Searching among crystals that contain titanium for a wanted bulk modulus

Our question: among 9 crystals that contain titanium, which one has a bulk modulus of 121 GPa, to within 5 GPa? Each candidate is calculated separately with PET-OMat-S in UPET.

The table below lists the mean nearest-neighbour distance of each candidate, taken from earlier calculations.

```
candidate	mean nearest-neighbour distance (Å)
Ti6ZnNi (Pm-3)	2.53
RbTiPBr2 (P-6m2)	2.69
Ti4AlSi4Ge3 (C2)	2.59
ZrTiTa2Si4 (Pmmm)	2.61
Ti3Zn (Pmm2)	2.79
TiAlIr (P3m1)	2.67
HfTi2WSi4 (Pm)	2.51
Li2ZrTi (Imma)	2.92
TiV2WO8 (P2)	1.92
```

Earlier results tell us something helpful about crystals that contain titanium: those with a larger mean nearest-neighbour distance mostly have a lower bulk modulus. We let this guide the search. First up is TiV2WO8, for which we obtain 185 GPa. The result is above the target. Following the rule of thumb, we move to a larger mean nearest-neighbour distance and choose HfTi2WSi4 (2.51 Å), which gives 164 GPa. Too high. The next candidate should have a larger mean nearest-neighbour distance, so we take RbTiPBr2, at 2.69 Å, and get 35 GPa. From a linear estimate through the last two points, the target lay near a mean nearest-neighbour distance of 2.57 Å. The nearest candidate left was Ti4AlSi4Ge3, with 2.59 Å. Its result was 120 GPa. This is within the tolerance of the target, so this crystal is the one we were looking for.